# Matching a wanted maximum zone-centre phonon frequency without LO shift within crystals that contain tin

Which of 11 crystals that contain tin has a maximum zone-centre phonon frequency without LO shift of 205.14 cm⁻¹, within 20.00 cm⁻¹? The maximum zone-centre phonon frequency without LO shift is calculated for one candidate at a time with SevenNet-l3i5 in SevenNet.

The following table gives the mean atomic mass of every candidate, which is known in advance.

| candidate | structure | mean atomic mass (u) |
|---|---|---|
| HfSiSn2O8 | P2/m | 47.67 |
| ZnSnO3 | C2/m | 46.42 |
| Ni5CuSn6 | P-3m1 | 89.11 |
| MgSi2SnO7 | C2 | 28.29 |
| SrHf2SnO6 | P4/mmm | 65.93 |
| Ir3Sn2S2 | R-3m | 125.46 |
| Co2AuSn | P-6m2 | 108.39 |
| Ni3AgSn2Sb | Cm | 91.88 |
| NiPt2Sn | P4/mmm | 141.89 |
| CsInSn2O6 | P4/mmm | 58.11 |
| ZrSnPb2O6 | I4mm | 72.03 |

The choice of candidates is guided by earlier results for crystals that contain tin: there, a higher mean atomic mass mostly comes with a lower maximum zone-centre phonon frequency without LO shift.

Starting with Ir3Sn2S2, the calculated maximum zone-centre phonon frequency without LO shift is 348.82 cm⁻¹. Because the value is too high, the search turns to NiPt2Sn, which has a higher mean atomic mass (141.89 u). The calculation gives 187.40 cm⁻¹. This value matches 205.14 cm⁻¹ within the tolerance, so this crystal is the one that was looked for.